**Finding the strain along [110] under uniaxial stress that gives Cs3Sb (Fm-3m) the wanted transverse strain**

The aim is to locate the strain along [110] under uniaxial stress for which Cs3Sb (Fm-3m) has a transverse strain of 1.01 %, accurate to 0.09 %, and UPET 0.3.1 calculations at the PET-OMAD-S level serve this purpose. It should be kept in mind that the available settings are limited to -2.4, -1.2, +1.2 and +2.4 %.

At +2.4 %, the initial calculation yields -0.83 %.

The result so far was too low, and since a crystal that is stretched in one direction usually shrinks across it, the next run used -1.2 %, which gave 1.02 %. The result is therefore close enough to the target, and the search concluded after two runs.